### Worked exercise: finding the share of Ca replaced by Mg that gives CaO (rock salt) a chosen volume per atom

Our target is a volume per atom of 12.77 Å³ for CaO (rock salt), with a tolerance of 0.20 Å³. The quantity to vary is the share of Ca replaced by Mg. Calculations are done with PBEsol in Quantum ESPRESSO 7.5. The calculations are limited to the settings 0, 25, 50, 75 and 100 %.

At 75 %, the calculation gives 10.65 Å³.

We are below the target. To find the direction, we make a second run at 25 %. It yields 12.70 Å³. The value matches the target within the tolerance. The search is complete after two runs.